### Searching among crystals that contain tantalum for a wanted density

There are 8 crystals that contain tantalum to choose from. The target is a density of 4.5 g/cm³, with a tolerance of 0.3 g/cm³. The candidates are calculated one after another with PBEsol in GPAW.

For all candidates, the mean atomic mass is already available. The following table lists it.

```
candidate          mean atomic mass (u)
TaAl10Co (R-3)                    42.48
TaV (CsCl type)                  115.95
ZrTi2TaSi4 (Cmmm)                 60.03
TaWMo4P6 (Pmm2)                   77.87
TiTaAl6 (P-6m2)                   48.84
TaAg (CsCl type)                 144.41
TaIrSi (Pnma)                    133.75
Ta2NbN3 (P-3m1)                   82.80
```

We use a trend to guide the search. For crystals that contain tantalum, earlier results link a higher mean atomic mass to a higher density in most cases.

I started with TaIrSi. The calculation gives 15.2 g/cm³. This result is too high. So the next candidate should have a lower mean atomic mass. I chose TaAl10Co, with a mean atomic mass of 42.48 u. It gives 4.6 g/cm³. TaAl10Co gives 4.6 g/cm³, which is close enough to 4.5 g/cm³. The whole search used two runs.